Adjusting pressure to reach a specified density in VCuI2F (P2/m)

Target: a density of 6.11 g/cm³ (tolerance 0.03 g/cm³) for VCuI2F (P2/m), to be reached by adjusting the pressure. Method PBEsol, code unnamed. No settings other than 0, 1.5, 3 and 6 GPa can be run.

Run 1, at 0 GPa: 5.74 g/cm³.

Value too low. The correction follows from the fact that pressure raises the density, so 1.5 GPa is run next and gives 5.94 g/cm³.

The last two results, joined by a straight line, reach the target at about 2.8 GPa. At 3 GPa, the nearest available setting, the result is 6.12 g/cm³.

This matches the target within tolerance. Three runs in total.